Which of 13 crystals that contain silicon reaches a minimum direct gap of 1.04 eV, within 0.20 eV? Candidates are calculated one after another with r2SCAN in VASP. All structures had been relaxed with PBEsol before these calculations.

Candidates and their mean atomic mass, known beforehand:

```
candidate	mean atomic mass (u)
ZnSiO3 (C2/m)	28.3
SiPbC2 (P3m1)	64.8
Si3Ge2Sn (P3m1)	58.0
Si9Ge (Cm)	32.5
Si5PbN8 (I-4)	32.8
SiO2 (P3_221)	20.0
Si2Ge (Cm)	42.9
Si3Ge (Fmm2)	39.2
ZnIn6SiN8 (Pm)	55.9
WSi3O8 (C2)	33.0
Mg6SiGe2 (Immm)	35.5
HfSiO4 (P-6m2)	45.1
ZrSiO4 (P-4m2)	30.6
```

The choice is guided by earlier results for crystals that contain silicon: where the mean atomic mass is higher, the minimum direct gap is mostly smaller. Si5PbN8 is calculated first and gives 2.82 eV. To bring the value down, Si2Ge (mean atomic mass 42.9 u, so higher) is tried: 1.24 eV. That meets the target within the tolerance. This crystal is the one sought, and the search ends here.